For Ge (diamond), we look for the thickness of a hydrogen-capped film with (110) faces at which the electron affinity equals 3.81 eV within a tolerance of 0.02 eV. The answer is found by running PBE calculations in GPAW 26.7.0 at several settings. Calculations in this data set can be run only at 6.1, 10.2, 14.3 and 18.3 Å, and no intermediate settings are available.

At 6.1 Å, the starting point, the calculation yields 3.56 eV. The search began at one end of the settings, where the result turned out too low. Only one direction was left open after that, and the following run, at 10.2 Å, gave 3.82 eV. This meets the target of 3.81 eV within the tolerance, and the search stopped after two runs in total.